For GeSn3O4 (Cm), the band gap is to be brought to 1.206 eV, within 0.007 eV, by choosing the pressure. Calculations with rVV10 in VASP 6.6.1 at different settings settle the question. Here the available settings are 0, 1, 2 and 3 GPa, and results exist for no others.

The search opens with a run at 0 GPa, which gives 1.357 eV. We started at one end of the available settings, and the value there is too high. Only the settings on the opposite side can help, so the next run uses 1 GPa and yields 1.287 eV. On a straight line through the last two points, the target lies at about 2.2 GPa. The closest setting we can use is 2 GPa, and there the result is 1.263 eV. The direction was right, but the step was too small. Going on to 3 GPa yields 1.210 eV. The result agrees with 1.206 eV to within the tolerance, and no further runs are needed.

For reference, all of these runs are collected in the following table in the order they were made.

```
pressure (GPa)  band gap (eV)
0                       1.357
1                       1.287
2                       1.263
3                       1.210
```